The aim here is to find the strain along [001] under uniaxial stress at which the magnetocrystalline anisotropy energy of LaMnGe (P4/nmm) comes to 0.2100 meV/atom, within 0.0030 meV/atom. Each step is an LDA calculation run in the unnamed code. Since calculations could be done at -2, -1, 0, +1 and +2 % only, the question must be answered among these values.

The search opens with a run at +2 %, which gives 0.2230 meV/atom. The first run used a setting at the end of the available range, and its result was too high. Only settings on one side therefore remain, and the next to try is 0 %, which gives 0.1969 meV/atom. From a straight line through the two latest points, the target should lie at roughly +1.0 %. A run at +1 %, the nearest setting to this, yields 0.2120 meV/atom. We have thus reached 0.2100 meV/atom within the tolerance, and the search finishes here.